The band gap of MgZnSn2O6 (R3) as a function of pressure

The question is which pressure gives MgZnSn2O6 (R3) a band gap of 3.88 eV, within 0.01 eV. Runs at several settings with HSE06@PBE in GPAW 26.7.0 answer it. Structural relaxation was done beforehand, with PBEsol. For reference, the available settings are 0, 2, 4, 6 and 8 GPa, and no others.

A first run is made at 6 GPa. The result is 3.97 eV. With the value too high and only one point so far, we add a run at 8 GPa, which gives 4.03 eV. The value moved away from the target. We therefore turn to 2 GPa, on the other side, which gives 3.83 eV. A straight line through the last two runs reaches the target at about 3.5 GPa. The nearest available setting is 4 GPa, which gives 3.90 eV. Between 2 GPa and 4 GPa, two adjacent settings, the result passes the target of 3.88 eV without landing within the tolerance. The nearer one is 4 GPa, which gives 3.90 eV. A linear estimate places the target at about 3.4 GPa.